Which of 12 crystals of four elements has a density of 4.93 g/cm³, within 0.20 g/cm³? The density is calculated for one candidate at a time with r2SCAN+rVV10 in the unnamed plane-wave code. The following table gives the known mean atomic mass of each candidate.

| candidate | mean atomic mass (u) |
|---|---|
| W2Mo2Te7Se (Pm) | 127.6 |
| HfNbPb2O6 (P4/mmm) | 78.2 |
| TaSnPbC (R3m) | 129.7 |
| AlGaAsP (Pmm2) | 50.7 |
| SbAs3Te3Se3 (Pm) | 96.6 |
| PbBiAsI2 (P-6m2) | 149.0 |
| LaZnPO (P4/nmm) | 62.8 |
| Li4HfCO6 (C2) | 26.2 |
| Ga4SbAsP2 (I-42m) | 67.2 |
| LaYI2O2 (Imma) | 85.6 |
| GaInSbP (Cm) | 84.3 |
| KHf2BiO6 (I-42m) | 70.1 |

Earlier results for crystals of four elements show that those with a higher mean atomic mass mostly have a higher density. This trend guides the choice of the next candidate. A first calculation for LaYI2O2 gives a density of 5.67 g/cm³. Too high a result points to a crystal with a lower mean atomic mass. The choice is HfNbPb2O6, with 78.2 u. It yields 9.52 g/cm³. Against the rule of thumb, HfNbPb2O6 lies further from the target than before. The mean atomic mass is therefore not the only influence. The search goes on. The next candidate, Li4HfCO6, has a lower mean atomic mass of 26.2 u, since the last result was too high. It gives 4.13 g/cm³. The value lies below the target. A higher mean atomic mass is called for, and AlGaAsP, at 50.7 u, gives 3.93 g/cm³. Contrary to the rule of thumb, AlGaAsP takes the result further from the target. Other factors besides the mean atomic mass must play a part. We go on. The next candidate, Ga4SbAsP2, has a higher mean atomic mass of 67.2 u, since the last result was too low. It gives 4.94 g/cm³. The result falls within the tolerance around the target. This crystal is therefore the one looked for, found after five runs.